Aim: find the biaxial strain in the (0001) plane at which Ta2WMoS8 (P3m1) has a mean nearest-neighbour distance of 2.4341 Å, within 0.0005 Å. Calculations with PBE+D3(BJ) in VASP. Available settings for the runs: -1.5, -1, -0.5 and 0 %. No other values can be run.

At -0.5 % the first run gives 2.4307 Å. Current value: too low. Since stretching a crystal usually moves its atoms apart, the next setting is 0 %. Result: 2.4342 Å. The target was 2.4341 Å, and this result is within tolerance. Done. The interpolated setting for exactly 2.4341 Å is about -0.014 %.